**Searching crystals of space group Pna2_1 for a chosen mean nearest-neighbour distance**

Which of 15 crystals of space group Pna2_1 has a mean nearest-neighbour distance of 2.0447 Å, within 0.0300 Å? We calculate the mean nearest-neighbour distance one candidate at a time with PET-OMat-S in UPET. For each candidate, the mean atomic mass is already known:

\begin{tabular}{lr}
\hline
candidate & mean atomic mass (u) \\
\hline
ZnGeN2 & 41.51 \\
BeSiN2 & 16.28 \\
ZnSnN2 & 53.03 \\
VWC & 82.26 \\
WMoC & 97.27 \\
MnSiN2 & 27.76 \\
MgSiSb2 & 73.98 \\
TiWC & 81.24 \\
CdP2 & 58.12 \\
CdGeN2 & 53.26 \\
ZnSiN2 & 30.37 \\
LiGaS2 & 35.20 \\
MgGeP2 & 39.72 \\
InAlN2 & 42.45 \\
MgGeAs2 & 61.69 \\
\hline
\end{tabular}

To choose candidates, we use a trend from earlier results: among crystals of space group Pna2_1, a higher mean atomic mass mostly comes with a larger mean nearest-neighbour distance.

We start with ZnGeN2, which gives 1.9201 Å. The value lies below the target, so the next candidate has a higher mean atomic mass: ZnSnN2 at 53.03 u, giving 2.0745 Å. That matches the target 2.0447 Å within the tolerance, and the search stops at this crystal after two runs.